# A prescribed mean nearest-neighbour distance for BiTe (P-3m1) and the biaxial strain in the (0001) plane required to reach it

The following question is considered: at which biaxial strain in the (0001) plane is a mean nearest-neighbour distance of 3.107 Å obtained for BiTe (P-3m1), within 0.001 Å? It is answered by calculations with PET-OMat-S+D3(BJ) in UPET. The settings open to calculation are restricted to 0, +0.8, +1.6 and +2.4 %.

The first run, at +2.4 %, gives 3.114 Å. The value obtained so far is too high. Since stretching a crystal usually moves its atoms apart, the next run is made at +1.6 %, which gives 3.107 Å. This is within the tolerance, and the search ends.